### Worked example: tuning the uniaxial stress of Cd4Hg2Se5S (P3m1) through the strain along [0001] under uniaxial stress

Using UPET and PET-OMat-S, we search for the strain along [0001] under uniaxial stress at which Cd4Hg2Se5S (P3m1) reaches a uniaxial stress of 0.605 GPa within 0.060 GPa. Calculations are available only at the following settings: -1, -0.5, +0.5 and +1 %.

To start, we try +0.5 %, which gives 0.291 GPa.

The value so far is too low. Because more stretching needs more tensile stress, the next setting should lie on the side this indicates, so we try +1 %. It gives 0.572 GPa. This is within the tolerance, so the search ends.